This entry records a search among 12 crystals that contain chlorine for a band gap of 1.96 eV, within 0.08 eV. I run revPBE in SIESTA for one candidate at a time.

From earlier calculations I already have the formation energy for every candidate, listed below.

| candidate | formation energy (eV/atom) |
|---|---|
| CoNiPCl (P3m1) | −0.0487 |
| Na2YAuCl6 (Fm-3m) | −1.6390 |
| LaCuSbCl (R3m) | −0.6498 |
| LaCuPCl (R3m) | −0.9350 |
| InAgPCl (P3m1) | −0.3912 |
| LaCuAsCl (R3m) | −0.8650 |
| Cu3AgCl4 (P-43m) | −0.4478 |
| V4HCl (P-1) | 0.0977 |
| CuAg3Cl4 (P-43m) | −0.5072 |
| Ti4HCl (P2/m) | −0.2420 |
| LaCuNCl (R3m) | −1.0919 |
| Ni4HCl (P2/m) | 0.2344 |

In earlier results for crystals that contain chlorine, the formation energy and the band gap mostly move in opposite directions, with a higher formation energy usually meaning a smaller band gap. This guides my choice. Starting with LaCuSbCl, I obtain a band gap of 1.59 eV. That is too low, so I take a crystal with a lower formation energy: LaCuAsCl, with −0.8650 eV/atom. It gives 1.94 eV. The result is close enough to 1.96 eV, which makes this the crystal I was after.